### Search among cadmium-doped crystals for a set change in volume per atom

Task: find which of 13 cadmium-doped crystals has a change in volume per atom of 1.390 %, within 0.100 %. The change in volume per atom is calculated for one candidate at a time, with r2SCAN in the unnamed plane-wave code.

Earlier runs already give the distance to the site's neighbours for all candidates. See the table.

| candidate | crystal structure | defect | mean distance to neighbours (Å) |
|---|---|---|---|
| Ga6Sb2AsP3 | C2 | Cd-doped, cell of 36 atoms | 2.6216 |
| GaIn3AsP3 | Cm | Cd-doped, cell of 32 atoms | 2.5528 |
| AlGaAg2S4 | I-4 | Cd-doped, cell of 40 atoms | 2.5105 |
| Li3Bi | Fm-3m | Cd-doped, cell of 32 atoms | 3.0105 |
| ZrO2 | P2_1/c | Cd-doped, cell of 24 atoms | 2.2822 |
| Pd5GeSn | P4/mmm | Cd-doped, cell of 28 atoms | 2.8509 |
| CaLiSn | P-6m2 | Cd-doped, cell of 36 atoms | 2.8698 |
| Ga4SbAs2N | Pmm2 | Cd-doped, cell of 32 atoms | 2.4353 |
| WN | WC type | Cd-doped, cell of 36 atoms | 2.3447 |
| KNaLi6Pb2O8 | P1 | Cd-doped, cell of 36 atoms | 2.1692 |
| Ag2HgSnTe2Se2 | Fmm2 | Cd-doped, cell of 32 atoms | 2.7799 |
| NbInO4 | P2/c | Cd-doped, cell of 24 atoms | 2.2516 |
| PbTe | rock salt | Cd-doped, cell of 32 atoms | 3.1431 |

Guide for the choice: among cadmium-doped crystals, a larger distance to the site's neighbours has mostly come with a smaller change in volume per atom in earlier results.

First candidate: Cd-doped Pd5GeSn. Its change in volume per atom is -0.040 %. The result is below target. We move to a smaller distance to the site's neighbours and pick Cd-doped AlGaAg2S4 (2.5105 Å). Result: 1.148 %. By a straight line through the last two results, the target lies near 2.4412 Å in distance to the site's neighbours. Cd-doped Ga4SbAs2N is closest at 2.4353 Å. It gives 0.921 %. The run on Cd-doped Ga4SbAs2N did not follow the distance to the site's neighbours trend. The result moved away from the target. The search goes on. Since the result falls short of the target, the next candidate should have a smaller distance to the site's neighbours. Cd-doped ZrO2, at 2.2822 Å, is selected and yields 1.453 %. This crystal fits the target 1.390 %. The search ends here, after four runs.